Finding the biaxial strain in the (0001) plane at which ScAuGe (P6_3mc) has the desired volume per atom

Runs with PBEsol in the unnamed plane-wave code were used to locate the biaxial strain in the (0001) plane at which the volume per atom of ScAuGe (P6_3mc) equals 17.576 Å³ to within 0.040 Å³. We can run the calculations at -4.5, -3, -1.5 and 0 % and at no other setting.

Starting at 0 %, the result is 18.197 Å³.

So far the value is too high. The next setting follows from the fact that stretching a crystal usually gives it more volume, which points to -3 %. Its result is 17.585 Å³.

This is within tolerance: 17.585 Å³ at -3 %, against a target of 17.576 Å³, reached in two runs.